We seek the pressure at which HgPSe2 (R-3m) attains a Fermi velocity of 6.977 ×10⁵ m/s to within 0.010 ×10⁵ m/s, determining it through PBE calculations in CP2K. Calculations are available only at 0, 0.5, 1 and 1.5 GPa, so the answer has to be drawn from these settings.

Starting at 0.5 GPa, one obtains 6.850 ×10⁵ m/s. The first value undershoots, and to learn which way to proceed a run at 0 GPa is added, which gives 6.774 ×10⁵ m/s. On a linear estimate the target lies at about 1.34 GPa, and at 1.5 GPa, the nearest setting available, one obtains 6.984 ×10⁵ m/s. The result is therefore close enough to the target, and the search concluded after three runs.